The aim is the biaxial strain in the (100) plane at which Ti3Nb (Imm2) has a volume per atom of 16.747 Å³, within 0.010 Å³. Runs with PET-OMAD-S in UPET are used to find it. The available settings are limited to -3, -2, -1 and 0 %.

Starting at −3 % gives a value of 16.604 Å³. So far the value was too low. The next setting, −1 %, lies on the side indicated by the fact that stretching a crystal usually gives it more volume. Its result was 16.752 Å³.

This lies within the tolerance of the target, so the search ends. The runs, interpolated, put exactly 16.747 Å³ at about −1.07 %.